**Mean nearest-neighbour distance of Ga2TeSe (single layer) as a function of biaxial strain in its plane**

Calculations with PBE in VASP were run to find the biaxial strain in its plane that brings the mean nearest-neighbour distance of Ga2TeSe (single layer) to 2.5440 Å, within 0.0005 Å. Only the following settings are available for the runs: -0.5, 0, +0.5 and +1 %.

A first run at 0 % results in 2.5369 Å.

So far the value is too low. Since stretching a crystal usually moves its atoms apart, the next setting lies on the side that corrects this, and +1 % gives 2.5440 Å. With this, the search is complete after two runs.